The median optical transition energy of AlAg2BS4 (I-4) is calculated at several values of share of Ag replaced by Na with EV93 in VASP, until it reaches 6.348 eV to within 0.030 eV. All structures used here had previously been relaxed with PBEsol. The settings open to calculation are limited to 0, 25, 50, 75 and 100 %.

Starting at 100 %, the result is 7.008 eV.
With the first result too high at an end of the range, only one side of the settings was left to try. Setting 75 % came next and yielded 6.843 eV.
The change was in the right direction but insufficient. At 25 %, further along, the result is 6.519 eV.
Continuing in the same direction, the next run at 0 % gives 6.330 eV.
With 6.330 eV at 0 %, the target of 6.348 eV is reached. In total, four runs were made.

All runs described above are listed below in the order in which they were carried out.

\begin{tabular}{lr}
\hline
share replaced (\%) & median optical transition energy (eV) \\
\hline
100 & 7.008 \\
75 & 6.843 \\
25 & 6.519 \\
0 & 6.330 \\
\hline
\end{tabular}